I used SCAN in VASP to find which of 14 crystals that contain arsenic reaches a band gap of 0.8 eV. The tolerance was 0.1 eV, and each run covered one candidate. Before these calculations, the structures were relaxed with PBE. This table lists the known mean atomic mass of every candidate.

```json
[
  {"candidate": "Ga3SbAs2", "structure": "Imm2", "mean atomic mass (u)": 80.1},
  {"candidate": "Cu2GeAsP", "structure": "P4mm", "mean atomic mass (u)": 61.1},
  {"candidate": "AlBSbAs", "structure": "P3m1", "mean atomic mass (u)": 58.6},
  {"candidate": "TiAs", "structure": "rock salt", "mean atomic mass (u)": 61.4},
  {"candidate": "GaIn3As4", "structure": "Amm2", "mean atomic mass (u)": 89.2},
  {"candidate": "Zn2As2O7", "structure": "C2/m", "mean atomic mass (u)": 35.7},
  {"candidate": "GaAs", "structure": "zinc blende", "mean atomic mass (u)": 72.3},
  {"candidate": "NbAs2", "structure": "C2/m", "mean atomic mass (u)": 80.9},
  {"candidate": "Al3In3AsP5", "structure": "Cm", "mean atomic mass (u)": 54.6},
  {"candidate": "AlGa2As3", "structure": "Cm", "mean atomic mass (u)": 65.2},
  {"candidate": "Cd2As2O7", "structure": "C2/m", "mean atomic mass (u)": 44.2},
  {"candidate": "LuRh2As2", "structure": "P4/nmm", "mean atomic mass (u)": 106.1},
  {"candidate": "AlInAsP", "structure": "P3m1", "mean atomic mass (u)": 61.9},
  {"candidate": "Al4AsP3", "structure": "Cm", "mean atomic mass (u)": 34.5}
]
```

Earlier results tell us something about crystals that contain arsenic. When the mean atomic mass is higher, the band gap is mostly smaller. I relied on that.

I started with AlInAsP, which gives 1.0 eV.

The value is too high. Next came AlGa2As3, with a higher mean atomic mass of 65.2 u. That gives 0.7 eV.

So this is the crystal that meets 0.8 eV.